My aim was to find the biaxial strain in the (010) plane for which the density of Fe2NiPt (Pmm2) comes to 12.18 g/cm³ with an accuracy of 0.01 g/cm³. I did this with CHGNet 0.3.0 in the chgnet package. The settings available to me were -1.5, -1, -0.5 and 0 %, and no others.

I started at -1.5 % and got 12.32 g/cm³. Because stretching a crystal usually lowers its density, and my value was too high, I tried -0.5 % next and obtained 12.18 g/cm³. That is close enough to the target of 12.18 g/cm³, and the search ended after two runs.